We searched for the pressure that brought the isotopically pure lattice thermal conductivity at 300 K of LiMgAs (half-Heusler) to 13.04 W/(m K), to within 2.00 W/(m K), using PET-OMat-S calculations in UPET. Only a fixed set of settings was available for the simulations: 0, 5, 10 and 20 GPa.

At 0 GPa, the starting point, the result was 8.85 W/(m K). Since the first run, at one end of the settings, had landed too low, the remaining candidates all lay on one side of it. The calculation at 5 GPa followed and returned 13.43 W/(m K). That settled it. The result lay within the tolerance, and two runs had been enough.